# Screening of crystals of space group C2/m by maximum zone-centre phonon frequency without LO shift

A maximum zone-centre phonon frequency without LO shift of 331.97 cm⁻¹, within 20.00 cm⁻¹, was sought among 11 crystals of space group C2/m by calculating one candidate at a time with rVV10 in the unnamed plane-wave code.

Earlier calculations have provided the volume per atom for each candidate. These values are given below.

| candidate | volume per atom (Å³) |
|---|---|
| SbBr3O | 25.7 |
| C11F7 | 12.2 |
| GeSnBi4S8 | 25.9 |
| InSbS | 30.2 |
| MgMnBr2Cl2 | 25.1 |
| MnPS3 | 20.9 |
| Pt2Sn3S10 | 22.3 |
| GeSnBi4Se8 | 28.9 |
| PtSnSe2S2 | 23.8 |
| ZrPtS4 | 21.4 |
| NbBr3O | 24.8 |

Earlier results for crystals of space group C2/m show that those with a larger volume per atom mostly have a lower maximum zone-centre phonon frequency without LO shift. This relation was used to guide the choice of candidates.

A value of 526.40 cm⁻¹ was obtained for the first candidate, MnPS3. The target having been exceeded, Pt2Sn3S10 was chosen for its larger volume per atom of 22.3 Å³. Its calculation gave 326.81 cm⁻¹. This crystal is thus the one that was looked for, and no further candidates were calculated.